The task is to find the strain along [001] under uniaxial stress that gives Ti2PdPtSi2 (Pmn2_1) a density of 8.35 g/cm³ within 0.01 g/cm³. Each run is a PET-OMat-S calculation in UPET. Only -2.4, -1.2, 0, +1.2 and +2.4 % are available as settings for the runs.

A first calculation at 0 % returns 8.39 g/cm³.

So far the value is too high. The next setting follows from the fact that stretching a crystal usually lowers its density, which points to +1.2 %. Its result is 8.35 g/cm³. That is within the tolerance, so the search stops here.